Finding the biaxial strain in the (001) plane that gives LiScTeS (Pmm2) the wanted density

For LiScTeS (Pmm2), I'm looking for the biaxial strain in the (001) plane that gives a density of 4.181 g/cm³ ± 0.007 g/cm³, using PBEsol in GPAW 26.7.0. The runs are limited to the following settings: -3, -2, -1 and 0 %.

The first calculation, at 0 %, gives 4.051 g/cm³. Stretching a crystal usually lowers its density. Given that the value is too low, -1 % is the sensible next setting, and it gives 4.096 g/cm³.

Drawing a straight line through the last two results puts the target near -2.9 %. I ran the nearest setting, -3 %, and got 4.186 g/cm³. That is within the tolerance, so the search stops here.